We looked for the biaxial strain in the (0001) plane that brings the mean nearest-neighbour distance of Zn2NiO3 (P-3m1) to 2.118 Å (tolerance 0.001 Å), calculating with PET-OMat-S in UPET 0.3.1. The settings open to us are limited to -3, -2, -1 and 0 %.

At 0 % the result is 2.143 Å. So far the result is too high, and stretching a crystal usually moves its atoms apart. That points to -2 %, which gives 2.127 Å. A straight line through the last two runs reaches the target at about -3.1 %. The nearest available setting is -3 %, which gives 2.118 Å. This is close enough to 2.118 Å, and the search ends after three runs.